This section describes a search among 14 crystals of space group R3 for a band gap of 4.102 eV, allowing 0.200 eV. Candidates are calculated one at a time with PW91 in FLEUR. The atomic positions and cell shapes had already been relaxed with PBE before the present calculations. The known values of the mean atomic mass for all candidates are collected in the table below.

| candidate | mean atomic mass (u) |
|---|---|
| ScAl2InO6 | 30.97 |
| Mg2TiGeO6 | 26.51 |
| SiGe | 50.36 |
| AlGaIn2O6 | 42.23 |
| Sc3AlO6 | 25.78 |
| Mg2SiGeO6 | 24.53 |
| Sc2AlBiO6 | 42.19 |
| Sc3InO6 | 34.57 |
| TaWMoN3 | 83.79 |
| AlGaIn2S6 | 51.87 |
| Mg2SiSnO6 | 29.14 |
| Li2TaNbO6 | 38.37 |
| Mg2HfGeO6 | 39.57 |
| MgTi2ZnO6 | 28.14 |

The search is guided by a trend seen in earlier results for crystals of space group R3, namely that those with a higher mean atomic mass mostly have a smaller band gap.

Starting with AlGaIn2S6, we obtain a band gap of 0.657 eV.

Too low. Following the rule of thumb, we move to a lower mean atomic mass and calculate Mg2SiGeO6 (24.53 u), which gives 4.424 eV.

If the value changed linearly with the mean atomic mass, the target would lie at about 26.87 u. Of the candidates still open, Mg2TiGeO6 (26.51 u) is the closest, and it gives 3.143 eV.

To raise the value, the next candidate is Sc3AlO6, with a lower mean atomic mass, namely 25.78 u. Its result is 4.322 eV.

The outcome of this search is negative. Judging from the values already obtained and from the rule that guided the choice of candidates, the crystal sought would have a mean atomic mass somewhere between 25.78 u and 26.51 u. Among the candidates not yet tried, there is none in this range. The closest value we obtained was 4.322 eV, for Sc3AlO6.